Among 11 crystals of space group Immm, one with a Young's modulus of 74 GPa, within 10 GPa, is sought. Candidates are calculated one at a time with PET-MAD-S 1.6 in UPET 0.3.1.

The following table gives, for each candidate, the mean nearest-neighbour distance obtained in earlier calculations.

| candidate | mean nearest-neighbour distance (Å) |
|---|---|
| Sc2GaN3 | 2.16 |
| Sc2InN3 | 2.24 |
| Y2In3N5 | 2.34 |
| Na2Au3 | 2.83 |
| Sc2AlN3 | 2.11 |
| Y2AlN3 | 2.23 |
| Sn3Se2S | 2.96 |
| Ta2NbC3 | 2.22 |
| Nb3CN2 | 2.18 |
| GaIn2S3 | 2.73 |
| Zn2Al3 | 2.79 |

For crystals of space group Immm, earlier results show that a larger mean nearest-neighbour distance mostly goes with a lower Young's modulus, and this guides the choice. First, Na2Au3 is calculated, giving 46 GPa. The result is too low, which points to a smaller mean nearest-neighbour distance. The next candidate is therefore Zn2Al3, with a mean nearest-neighbour distance of 2.79 Å, and it gives 77 GPa. This is the crystal in question, and no further candidates need be examined.